We searched for the biaxial strain in the (001) plane that brings the Fermi velocity of TaIr3 (Cu3Au type) to 5.76 ×10⁵ m/s within 0.01 ×10⁵ m/s, calculating each setting with LDA in ABINIT. The crystal structures had been relaxed beforehand with r2SCAN. Calculations are available only at 0, +0.75, +1.5 and +2.25 %, so the answer is limited to these settings.

Starting at 0 %, we obtain 6.01 ×10⁵ m/s. With the first run at an extreme setting giving too high a value, there was only one way to go, and +1.5 % was run next, giving 5.88 ×10⁵ m/s. From a straight line through the two latest points, the target should lie at about +2.88 %. The closest setting, +2.25 %, gives 5.76 ×10⁵ m/s. The result falls within the tolerance, so no further runs are needed. In total the search took three runs.